Finding the strain along [001] under uniaxial stress that sets the Fermi velocity of Sn (I4_1/amd)

Which strain along [001] under uniaxial stress brings the Fermi velocity of Sn (I4_1/amd) to 12.273 ×10⁵ m/s? We accept results within 0.010 ×10⁵ m/s. Each run is done with VASP 6.6.1 at the r2SCAN-L level. Runs are only possible at -1, -0.5, 0, +0.5 and +1 %.

The first run, at 0 %, gives 12.200 ×10⁵ m/s.

This is too low. One run does not show which way to go, so we try +1 % next. It gives 12.066 ×10⁵ m/s.

A straight line through the last two points hits the target near -0.54 %. Running at -0.5 %, the closest setting, gives 12.268 ×10⁵ m/s.

The result falls within the tolerance. The search is done, with three runs in total.